## Tuning the volume per atom of Mg6SiGeSn (Imm2) by biaxial strain in the (010) plane

I wanted to find the biaxial strain in the (010) plane at which Mg6SiGeSn (Imm2) had a volume per atom of 23.44 Å³, to within 0.04 Å³, and ran PET-OMat-S calculations in UPET to find it. The set of settings open to calculation was 0, +0.8, +1.6 and +2.4 %, and nothing else.

Starting at 0 %, I got 23.18 Å³. With the result too low, I used the fact that stretching a crystal usually gives it more volume to pick the side of the next step. +1.6 % gave 23.75 Å³. A straight line through the last two runs reached the target at about +0.73 %. The nearest available setting was +0.8 %, which gave 23.46 Å³. With that run inside the tolerance, the search was complete after three runs.